The question is which of 14 crystals that contain indium has a minimum direct gap of 0.8 eV, to within 0.1 eV. The minimum direct gap is calculated for one candidate at a time with GPAW at the MS2 level. The crystal structures had previously been relaxed with r2SCAN.

For each candidate, the mean atomic mass is available beforehand, as shown below.

```
candidate           mean atomic mass (u)
InF3 (R-3c)                           43
AlIn2AsP2 (I-4m2)                     66
AlInCu2O4 (C2/m)                      42
GaIn3Te4 (I422)                      116
Al3GaIn2Sb6 (P3m1)                    93
In2SnF6 (Fm-3m)                       51
YSc2InN4 (Cmmm)                       44
Al5InN6 (P4/mmm)                      28
InTlTe2 (I4/mcm)                     144
In4AsP3 (Pm)                          78
ScInN2 (P4/mmm)                       47
Al2InBP4 (P3m1)                       38
AlGaInP3 (Imm2)                       51
LiInS2 (I4_1/amd)                     46
```

Which candidate to try is decided with reference to crystals that contain indium, for which earlier work shows that a higher mean atomic mass is mostly accompanied by a smaller minimum direct gap. First in line is LiInS2, with a calculated minimum direct gap of 2.0 eV. As the result exceeds the target, the next candidate should have a higher mean atomic mass. In4AsP3, with 78 u, yields 0.7 eV. This crystal therefore meets the requirement, and the search is complete.